### Screening films with (100) faces for a target net spin moment per atom

We have 11 films with (100) faces and want the one whose net spin moment per atom is 0.71 μB, give or take 0.08 μB. Each candidate is calculated separately with LDA in CP2K 2026.2. The crystal structures were relaxed beforehand with PBE, not with the method used for these values.

From earlier calculations we already know the density of states near the Fermi level of each candidate:

```json
[
  {"candidate": "TiVO4(100)", "crystal structure": "Cmmm", "film": "6.5 Å", "DOS within 0.2 eV of the Fermi level (states/eV per atom)": 0.241},
  {"candidate": "FeNi6(100)", "crystal structure": "C2/m", "film": "4.1 Å", "DOS within 0.2 eV of the Fermi level (states/eV per atom)": 1.612},
  {"candidate": "VO2(100)", "crystal structure": "rutile", "film": "6.9 Å", "DOS within 0.2 eV of the Fermi level (states/eV per atom)": 0.455},
  {"candidate": "CaMnSi(100)", "crystal structure": "P4/nmm", "film": "9.8 Å", "DOS within 0.2 eV of the Fermi level (states/eV per atom)": 0.829},
  {"candidate": "FeNi(100)", "crystal structure": "C2/m", "film": "8.2 Å", "DOS within 0.2 eV of the Fermi level (states/eV per atom)": 1.099},
  {"candidate": "ZrCoH3(100)", "crystal structure": "Cmcm", "film": "3.5 Å", "DOS within 0.2 eV of the Fermi level (states/eV per atom)": 0.420},
  {"candidate": "Fe2SiGe(100)", "crystal structure": "P2_1", "film": "4.6 Å", "DOS within 0.2 eV of the Fermi level (states/eV per atom)": 0.709},
  {"candidate": "CaMnBi2(100)", "crystal structure": "P4/nmm", "film": "4.6 Å", "DOS within 0.2 eV of the Fermi level (states/eV per atom)": 0.731},
  {"candidate": "Mn2FeSn(100)", "crystal structure": "Ama2", "film": "4.3 Å", "DOS within 0.2 eV of the Fermi level (states/eV per atom)": 1.072},
  {"candidate": "Mn2FeGe(100)", "crystal structure": "Ama2", "film": "4.2 Å", "DOS within 0.2 eV of the Fermi level (states/eV per atom)": 0.974},
  {"candidate": "Mn2Al5(100)", "crystal structure": "P4/mbm", "film": "13.2 Å", "DOS within 0.2 eV of the Fermi level (states/eV per atom)": 0.550}
]
```

Among films with (100) faces, a higher density of states near the Fermi level has mostly gone together with a larger net spin moment per atom in earlier results, and we can use that to pick candidates.

1. The first candidate is Mn2FeSn(100), and its net spin moment per atom comes out at 2.41 μB.
2. To bring the value down, the next candidate needs a lower density of states near the Fermi level. That is TiVO4(100), with 0.241 states/eV per atom, which gives 0.17 μB.
3. A straight line through the last two results puts the target at a density of states near the Fermi level of about 0.441 states/eV per atom. Of the remaining candidates, VO2(100) comes nearest (0.455 states/eV per atom), and it gives 0.32 μB.
4. The linear estimate through the last two runs is a density of states near the Fermi level near 1.011 states/eV per atom. The best match left is Mn2FeGe(100), with 0.974 states/eV per atom, giving 2.26 μB.
5. Drawing a straight line through the last two points, the target sits near a density of states near the Fermi level of 0.559 states/eV per atom. The closest remaining crystal is Mn2Al5(100), at 0.550 states/eV per atom, which gives 0.68 μB.

So this crystal is the one, found after five runs.